The target is a lattice parameter b of 8.039 Å for CdCu2SnTe4 (I-42m), within 0.050 Å. The setting to vary is the share of Te replaced by S. Each run uses PBEsol in the unnamed plane-wave code. The search is limited to the settings 0, 12.5, 50, 75 and 100 %.

At 12.5 %, the first run yields 8.656 Å. The value is too high. With one run, the direction is unclear. We add a run at 0 %, with result 8.769 Å. Draw a straight line through the last two points. It meets the target near 81 %. At 75 %, the closest setting, we get 8.043 Å. That lies within the tolerance. The search took three runs.